## Which biaxial strain in the (100) plane gives VWGe4 (C2/m) the density we want?

At which biaxial strain in the (100) plane does the density of VWGe4 (C2/m) reach 10.054 g/cm³, to within 0.020 g/cm³? Calculations with PBEsol in GPAW can answer that. Not every setting is open to calculation. Runs can be carried out at -2.4, -1.6, -0.8 and 0 % only.

To begin with, a calculation at 0 % yields 9.936 g/cm³. The result so far is too low, and physics points the way: stretching a crystal usually lowers its density. Moving accordingly to -0.8 % gives 10.055 g/cm³. This lands close enough to the target of 10.054 g/cm³, and the search stops there.